At which share of Zn replaced by Mg does the lattice parameter a of Zn5CdSe6 (P3m1) come to 4.180 Å, within 0.010 Å? Calculations with LDA in the unnamed code answer this. Only the settings 0, 20, 60, 80 and 100 % are available for this search.

At 60 %, the first calculation gives 4.090 Å.

Too low so far. Since one run cannot show the direction, the search tries 20 % next, which gives 4.004 Å.

Reversing direction, the search tries 100 %, which yields 4.186 Å.

This meets the target of 4.180 Å within the tolerance, so no further run follows.